Our goal: tune the thickness of a film with (101) faces until the mean nearest-neighbour distance of FePt (P4/mmm) comes to 2.5325 Å, to within 0.0050 Å. Each run is an MEAM calculation done in LAMMPS 22 Jul 2025. The list of possible settings is short: 4.4, 8.7, 13.1 and 17.5 Å. Nothing outside that list can be run.

Starting at 13.1 Å, we get 2.6184 Å.

The value is above the target, and one point doesn't show us the direction. A second run at 8.7 Å gives 2.6047 Å.

The direction was right, the step was too small. So we continue to 4.4 Å and get 2.5324 Å.

This result is close enough to the target of 2.5325 Å, which ends the search.